Finding the right effective hole mass among crystals that contain selenium

Which of 8 crystals that contain selenium has an effective hole mass of 0.387 mₑ, within 0.010 mₑ? We calculate the effective hole mass for one candidate at a time with revPBE+D3(BJ) in CP2K. The table below summarizes what earlier calculations give for the band gap of each candidate.

```
candidate   structure  band gap (eV)
Zn5CdSeS5        P3m1          1.415
LiGaSe2          Ima2          0.464
CdPbTeSe         P3m1          0.632
Zn2Cd3SeS4        R3m          0.718
AgBiTeSe          R3m          0.594
Mg5TeSe4        I-4m2          2.017
As2Se3           C2/m          0.321
Cd5TeSe4        I-4m2          0.584
```

Earlier results for crystals that contain selenium show that those with a larger band gap mostly have a larger effective hole mass, which helps guide the choice here.

1. Our first calculation, for Mg5TeSe4, yields 0.700 mₑ.
2. Too high, so a smaller band gap is called for. The next choice is Zn2Cd3SeS4, at 0.718 eV, and it yields 0.393 mₑ.

This crystal fits the target of 0.387 mₑ, which ends the search.